**Screening crystals that contain tungsten for a target mean nearest-neighbour distance**

This study searches among 13 crystals that contain tungsten for one with a mean nearest-neighbour distance of 2.26 Å, to within 0.03 Å, calculating candidates one by one with PBEsol in VASP. Each candidate's mean atomic mass, which is already available, is given in the table below.

| candidate | mean atomic mass (u) |
|---|---|
| Al3Ru3W2 (P-6m2) | 94 |
| TiW (Cmm2) | 116 |
| WMoSi2C4 (P3m1) | 48 |
| TaW2Si3 (Cm) | 105 |
| Nb3W (Pmma) | 116 |
| WMo2 (I4/mmm) | 125 |
| Ru2W3Si10 (C2/m) | 69 |
| NbWMo2 (Imm2) | 117 |
| Mg2WB6 (P6/mmm) | 33 |
| Ta2NbWMo2C3N3 (Cm) | 76 |
| Ta2VW3C6 (Cm) | 86 |
| WMo2 (P4/mmm) | 125 |
| VWN2 (C2/c) | 66 |

In earlier results for crystals that contain tungsten, candidates with a higher mean atomic mass have mostly had a larger mean nearest-neighbour distance. This is used here to narrow the choice.

1. The search starts with WMo2 (I4/mmm). Its calculated mean nearest-neighbour distance is 2.72 Å.
2. As the result exceeds the target, we turn to a crystal with a lower mean atomic mass, namely Ta2VW3C6 (86 u), which yields 2.18 Å.
3. Joining the last two results with a straight line points to a mean atomic mass of about 92 u. Among those still untried, Al3Ru3W2 (94 u) is nearest, and its result is 2.66 Å.

After three runs, the search ends without a match. The results so far, taken together with the rule that guided the search, indicate that the wanted crystal should have a mean atomic mass between 86 u and 94 u. None of the untried candidates falls in that range, however. The closest result was that of Ta2VW3C6, at 2.18 Å.